Selection of a crystal with a given Debye temperature from a set of crystals of four elements

The task is to identify which of 10 crystals of four elements has a Debye temperature of 926.5 K within 10.0 K. Candidates are calculated one after another with PET-MAD-S 1.6+D3(BJ), using UPET 0.3.1. Known values of the mean atomic mass are collected for every candidate in the table below.

| candidate | mean atomic mass (u) |
|---|---|
| AlCuSeS (Cc) | 50.39 |
| AlBPN (P3m1) | 20.69 |
| CdAg2SiTe4 (I-42m) | 108.33 |
| Zn4HgSe2S3 (R3m) | 71.62 |
| Al5SbAs3P (R3m) | 51.24 |
| Zn2GaCuS4 (I-42m) | 49.03 |
| AlGaIn4As6 (Cm) | 83.79 |
| Li2LaBiS4 (C2/m) | 61.25 |
| AlGa3TlN5 (R3m) | 51.06 |
| Zn2CdHgS4 (R3m) | 71.50 |

Candidates were chosen with reference to earlier results for crystals of four elements, which show that a higher mean atomic mass mostly goes with a lower Debye temperature.

A first calculation is performed for Zn2CdHgS4 and yields a Debye temperature of 231.0 K.

As the value falls short of the target, a candidate with a lower mean atomic mass is chosen, namely AlBPN (20.69 u), which yields 922.2 K.

This is within the tolerance of the target, 926.5 K, and this crystal is therefore identified as the one sought. The search ended after two runs.